At which share of Nb replaced by In does the mean nearest-neighbour distance of Nb (bcc) reach 3.05 Å, within 0.02 Å? Calculations with PET-OMAD-S in UPET 0.3.1 are used to find it. The choice of setting is restricted to 0, 25, 50, 75 and 100 %.

Run 1, at 50 %: 2.92 Å. This is under the target. A second point is needed to see which way to move, so the next run is at 0 %: 2.84 Å. The result moved further from the target, so the setting is changed the other way, to 100 %. It gives 3.23 Å. Since the results at 50 % and 100 % bracket the target, a run at 75 %, between them, comes next. It yields 3.04 Å. This matches the target within tolerance. Four runs in total. By interpolation, the setting for exactly 3.05 Å is about 76.3 %.